Search over pressure for a target band gap in Al8Sb4AsP3 (R3m)

The objective was a band gap of 0.200 eV (tolerance 0.008 eV) for Al8Sb4AsP3 (R3m), adjusted through the pressure. Runs were done in GPAW with PBEsol. The available runs covered 0, 1.5, 3 and 4.5 GPa, and nothing in between or beyond.

At 3 GPa, the initial run yielded 0.265 eV.

The result exceeded the target, and a single run did not show which way to go. A second run at 4.5 GPa gave 0.200 eV.

That value lay within the tolerance, and the search was closed.